# Which crystal to pick among crystals that contain nickel for a target shear modulus

Which of 12 crystals that contain nickel has a shear modulus of 51 GPa, within 2 GPa? The shear modulus was calculated with EAM in LAMMPS, one candidate at a time.

Previous calculations already provide the mean nearest-neighbour distance for all candidates. They are collected in the table.

| candidate | mean nearest-neighbour distance (Å) |
|---|---|
| Ni3Pd5 (Cmm2) | 2.6210 |
| FeNi4Pd2Pt (Pmm2) | 2.5120 |
| Fe2NiPd (Pmm2) | 2.5594 |
| Ni2CuAu5 (P2/m) | 2.7029 |
| Fe8Co7Ni (P4/mmm) | 2.4548 |
| FeNi2Pt (Heusler) | 2.4636 |
| NiCuPt (P3m1) | 2.5259 |
| TaCo3Ni3Mo (Pm) | 2.5033 |
| Fe3Co2Ni6Pd (Pm) | 2.4879 |
| FeCo2Ni4Cu (Pmm2) | 2.4985 |
| CoNi6Cu (P4/mmm) | 2.4922 |
| Al2CoNi (I4/mmm) | 2.4574 |

The choice is guided by earlier results for crystals that contain nickel. In these, crystals with a larger mean nearest-neighbour distance mostly have a lower shear modulus.

A first calculation for CoNi6Cu yields a shear modulus of 81 GPa. That is too high, so a crystal with a larger mean nearest-neighbour distance comes next: Ni3Pd5, with a mean nearest-neighbour distance of 2.6210 Å. It gives 47 GPa. Since the value is too low, the next candidate should have a smaller mean nearest-neighbour distance. That is Fe2NiPd, at 2.5594 Å, and it yields 42 GPa. The result for Fe2NiPd moved away from the target, against the rule of thumb, so the mean nearest-neighbour distance is not all that matters. The search continues. Since the value is too low, the next candidate should have a smaller mean nearest-neighbour distance. That is FeNi4Pd2Pt, at 2.5120 Å, and it yields 51 GPa. This crystal is the one we were looking for, so the search stops here.